## Which of the crystals of space group R3 had the wanted band gap

To find which of 10 crystals of space group R3 reached a band gap of 2.0 eV, within 0.1 eV, candidates were calculated singly with PBE in ABINIT 10.8.3.

Previous calculations supplied the starting point, namely the volume per atom of each candidate, listed here.

| candidate | volume per atom (Å³) |
|---|---|
| Al5BN6 | 9.77 |
| Si3Ge3N8 | 10.67 |
| Na2TaNbO6 | 12.28 |
| MgZnSiGeO6 | 9.71 |
| LuAl2GaO6 | 10.23 |
| Mg2TiSiO6 | 9.74 |
| Li2PbTeO6 | 11.43 |
| NaLiTaNbO6 | 11.66 |
| Li2BiAsO6 | 11.57 |
| Zn2GeSnO6 | 11.06 |

For crystals of space group R3, earlier results suggested that a larger volume per atom usually meant a smaller band gap, so the search followed that lead.

The calculation for Si3Ge3N8, the first candidate, gave 2.8 eV.

The value was too high, pointing to a larger volume per atom. The next candidate, Li2PbTeO6 with 11.43 Å³, gave 1.0 eV.

Fitting a straight line to the two latest results gave a volume per atom of about 11.01 Å³. The nearest remaining candidate, Zn2GeSnO6 with 11.06 Å³, yielded 1.7 eV.

Here the trail went cold. The wanted crystal, going by the results and the rule that had shaped the search, needed a volume per atom between 10.67 Å³ and 11.06 Å³. Every candidate still waiting to be tried fell outside those bounds. Of all the crystals computed, Zn2GeSnO6's value of 1.7 eV had been the closest.